This search looks for the biaxial strain in the (111) plane at which the volume per atom of LaFe4Sb12 (Im-3) comes to 22.43 Å³, within 0.03 Å³. Each run uses PBEsol in VASP. Only the values 0, +0.75, +1.5 and +2.25 % can be sampled in the calculations.

At 0 %, the first run gives 21.83 Å³. The last value was too low. It is known that stretching a crystal usually gives it more volume. This points to +0.75 % as the next setting. The run gave 22.02 Å³. From a straight line through the last two points, the target lies at about +2.37 %. The run at +2.25 % gives 22.42 Å³. This is within the tolerance of the target. The search ends here.

All runs described above are listed below in the order they were made.

```
strain (%)  volume per atom (Å³)
0                          21.83
0.75                       22.02
2.25                       22.42
```